The following question is considered: at which biaxial strain in the (0001) plane is a mean nearest-neighbour distance of 2.734 Å obtained for CaZn2 (P6/mmm), within 0.003 Å? It is answered by calculations with r2SCAN in VASP. The settings open to calculation are restricted to -2, -1, 0, +1 and +2 %.

The search is begun at 0 %, where 2.770 Å is obtained. Because the current result is too high and stretching a crystal usually moves its atoms apart, the search proceeds to −1 %. The value found there is 2.753 Å. A straight line drawn through the last two points meets the target at about −2.1 %. The next run is carried out at the nearest available setting, −2 %, with the result 2.736 Å. Since this falls within the tolerance, the search is complete, three runs having been made.